PET-OMAD-S+D3(BJ) calculations in UPET, one candidate at a time, are used to find which of 8 crystals of space group P6_3mc reaches a minimum optical phonon frequency of 31.08 cm⁻¹ within 2.00 cm⁻¹.

Each candidate's bulk modulus, taken from earlier calculations, is listed in the table.

| candidate | bulk modulus (GPa) |
|---|---|
| Al2SeS | 38 |
| HfSiC2 | 176 |
| NaCdP | 33 |
| MgZnSe2 | 57 |
| Zn3TeSe2 | 61 |
| SiSnC2 | 169 |
| Mg3TeSe2 | 45 |
| TiSiC2 | 187 |

Guided by earlier results, in which crystals of space group P6_3mc with a higher bulk modulus mostly show a higher minimum optical phonon frequency, the search proceeds accordingly.

The calculation begins with TiSiC2 and yields 100.65 cm⁻¹. Too high. A lower bulk modulus is needed, so Al2SeS (bulk modulus 38 GPa) is calculated, giving 30.17 cm⁻¹. The search stops here: this is the crystal sought.